## Controlling the density of Ag2Se (P2_12_12_1) with the biaxial strain in the (001) plane

The question is at which biaxial strain in the (001) plane the density of Ag2Se (P2_12_12_1) reaches 8.144 g/cm³, within 0.002 g/cm³. I answered it with PET-MAD-S 1.6 calculations in UPET. Runs are restricted to the following settings: -1.5, -0.75, 0, +0.75 and +1.5 %.

I started at +0.75 %, which gives 8.101 g/cm³. So far the value is too low. The next setting follows from the fact that stretching a crystal usually lowers its density, which points to −0.75 %. Its result is 8.143 g/cm³. With this result inside the tolerance, the search is complete after two runs.